Sought is the share of Hg replaced by Cd at which HgS (zinc blende) has a lattice parameter a of 5.873 Å (within 0.002 Å). Calculations with PET-OMAD-S in UPET are used for this. Only the settings 0, 25, 50, 75 and 100 % can be used for the runs.

A starting run at 50 % yields 5.849 Å. This is too low, and with one run it is not yet known which way to go. A second run is made at 100 %, giving 5.828 Å. The value moved away from the target. A run on the other side, at 25 %, gives 5.861 Å. The value moved toward the target without reaching it. Going further, to 0 %, gives 5.874 Å. The result lies close enough to the target, and no further runs are needed. In total, four runs were made. By interpolation between runs, the exact value of 5.873 Å corresponds to about 1.9 %.